The search looked for a formation energy of -0.543 eV/atom, within 0.020 eV/atom, among 12 crystals that contain niobium. Each candidate was calculated in turn in UPET at the PET-OMat-S level.

The mean nearest-neighbour distance of each candidate, known from earlier calculations, was as follows.

```
candidate,structure,mean nearest-neighbour distance (Å)
Ti4TaNb2Al9,Pmmm,2.8284
NbGaRhRu,P4mm,2.6510
Ta4Nb2N3,Cm,2.1578
ZrHfNbNiSi4,Pm,2.4852
TiNbAl2Co4,P-4m2,2.5174
Ta3Nb3As5P,Cm,2.5998
Zr4Nb2C3N3,P3m1,2.2829
TaNbW2Si8,Cmm2,2.6481
TaNbMoP3,P3m1,2.5075
Nb6CN5,P2/m,2.1952
Ta4Nb2CN2,C2,2.1687
Nb2Al3Ni,P6_3/mmc,2.5801
```

Among crystals that contain niobium, a larger mean nearest-neighbour distance had mostly gone with a higher formation energy in earlier results. The choice was guided by this.

Ta4Nb2N3 was calculated first. Its formation energy was -0.925 eV/atom. The value lay below the target, so ZrHfNbNiSi4, with a larger mean nearest-neighbour distance (2.4852 Å), followed. It gave -0.552 eV/atom. The search ended here, since this was the crystal that had been sought.